We look for the strain along [0001] under uniaxial stress that brings the mean nearest-neighbour distance of SiC (R3m) to 1.884 Å within 0.002 Å, using PBE in VASP 6.6.1. Only -3.6, -2.4, -1.2 and 0 % are available as settings for the runs.

At 0 %, the first calculation yields 1.895 Å. We know that stretching a crystal usually moves its atoms apart. With the current value too high, this points to -1.2 %, which yields 1.883 Å. The run at -1.2 % gives 1.883 Å and meets the target.